Finding the biaxial strain in the (001) plane that gives Ca2SiO4 (Pnma) a chosen mean nearest-neighbour distance

Using CHGNet 0.3.0 in the chgnet package, we will search for the biaxial strain in the (001) plane at which the mean nearest-neighbour distance of Ca2SiO4 (Pnma) comes to 1.835 Å, allowing a deviation of 0.001 Å. For this question, the allowed settings are -4.5, -3, -1.5 and 0 %. A run at any other setting is not possible.

Starting at 0 %, the result is 1.846 Å. So far the value is too high. Since stretching a crystal usually moves its atoms apart, the next setting should lie on the side this points to, so we try -3 %. It gives 1.835 Å. We are now within the tolerance, which ends the search after two runs.